Search over biaxial strain in the (100) plane for a wanted minimum direct gap of GaIn3S4 (Cm)

Runs with r2SCAN+D3(BJ) in GPAW were made to find the biaxial strain in the (100) plane at which GaIn3S4 (Cm) had a minimum direct gap of 1.06 eV, within 0.04 eV. Only the settings -2, -1, 0, +1 and +2 % were available for the runs.

The search began at 0 %, which gave 1.28 eV.

The value was above the target. Since one run gave no direction, a second run followed at +2 %, giving 0.87 eV.

Following a straight line through the last two points, the target was expected at about +1.1 %. The next run, at +1 %, gave 1.07 eV.

This was within the tolerance of the target, and the search ended after three runs.